We look for a crystal with a minimum direct gap of 4.142 eV, give or take 0.100 eV, among 10 crystals of the CsCl type. Each candidate is calculated in turn with PBEsol in VASP 6.6.1. From earlier calculations, the formation energy of each candidate is already known. The values are listed below.

| candidate | formation energy (eV/atom) |
|---|---|
| LiI | −1.1059 |
| RbBr | −1.8310 |
| LiBr | −1.4149 |
| RbCl | −1.9450 |
| LiF | −2.6940 |
| CsBr | −1.8964 |
| CsCl | −1.9967 |
| RbI | −1.6216 |
| CsI | −1.7030 |
| TlCl | −0.9578 |

In crystals of the CsCl type, as earlier results show, the minimum direct gap mostly decreases as the formation energy becomes higher. This served as our guide in the search.

First we calculate RbCl and obtain 5.025 eV.

Too high, so we move to a higher formation energy. The candidate CsI has −1.7030 eV/atom and gives 3.903 eV.

A linear estimate from the last two results gives a formation energy of about −1.7545 eV/atom. The closest remaining candidate is RbBr, at −1.8310 eV/atom. It gives 4.185 eV.

Since this crystal meets the target, we stop here.